## Identifying a crystal with a target minimum direct gap among crystals of three elements

We sought, among 8 crystals of three elements, a crystal with a minimum direct gap of 0.5 eV to within 0.1 eV. Candidates were calculated one after another with PBE+D4 using CP2K. The structures entering these calculations had been optimized with PBEsol. The following table gives the known mean atomic mass of each candidate.

| candidate | structure | mean atomic mass (u) |
|---|---|---|
| In3AsP2 | I-4m2 | 80.2 |
| Na7LiO4 | C2/m | 19.3 |
| ZnGa2Te4 | I-4 | 102.2 |
| CsCuCl3 | C222_1 | 60.6 |
| Zn2HgTe3 | P3m1 | 119.0 |
| Al3InN4 | P3m1 | 31.5 |
| BiSbS3 | Cc | 85.4 |
| LiAu7O4 | C2/m | 120.8 |

Among crystals of three elements, a higher mean atomic mass has mostly been found together with a smaller minimum direct gap in earlier results, and the selection of candidates was guided accordingly. The first candidate, In3AsP2, gives a minimum direct gap of 0.3 eV. Since the result is too low, CsCuCl3, whose mean atomic mass is lower at 60.6 u, was calculated next, giving 0.5 eV. With 0.5 eV, CsCuCl3 meets the target of 0.5 eV after two runs.